For C (P6_3/mmc), the biaxial strain in the (10-10) plane that gives a mean nearest-neighbour distance of 1.499 Å, within 0.002 Å, is sought with RPBE calculations in GPAW 26.7.0. Only the settings -4.5, -3, -1.5 and 0 % are available for runs.

The search starts at 0 % and gets 1.548 Å. So far the result is too high, and stretching a crystal usually moves its atoms apart. The search therefore moves to −1.5 %: 1.531 Å.

A linear estimate from the last two runs puts the target near −4.3 %. The closest setting, −4.5 %, yields 1.499 Å. The result lies within tolerance, and the search is complete after three runs.